Search across 14 crystals of two elements. Target Young's modulus: 256 GPa ± 10 GPa. Each candidate is run with PET-OMAD-S in UPET.

Earlier calculations supply volume per atom for all candidates, listed below.

```
candidate	structure	volume per atom (Å³)
CaI2	Pnnm	39.7
TiMo3	Cmmm	15.3
Ge3N4	P6_3/m	12.4
Cu4Au3	Imm2	13.9
TaV	CsCl type	15.3
W3Mo	Fm-3m	15.6
RhRu	P-3m1	13.4
CuSe	rock salt	16.0
AgSe3	P4/mmm	21.8
MgO	rock salt	9.4
Li3Bi	P6_3/mmc	20.6
TaMo	P4/nmm	16.4
Na5Mg	P-62m	33.0
SiGe3	P-4m2	22.0
```

Guide for the selection: in earlier results for crystals of two elements, volumes per atom and Young's moduli mostly move in opposite directions.

Run 1, Li3Bi: 46 GPa. This lies below the target. A crystal with a smaller volume per atom is tried next: MgO, at 9.4 Å³. The result is 302 GPa. From a linear estimate, the target lies at a volume per atom of about 11.4 Å³. Ge3N4 has 12.4 Å³ and yields 208 GPa. After three runs, the search stops here. The trend in the results and the search rule place the wanted volume per atom between 9.4 Å³ and 12.4 Å³, and no untried crystal has a value there. The nearest was MgO's, at 302 GPa.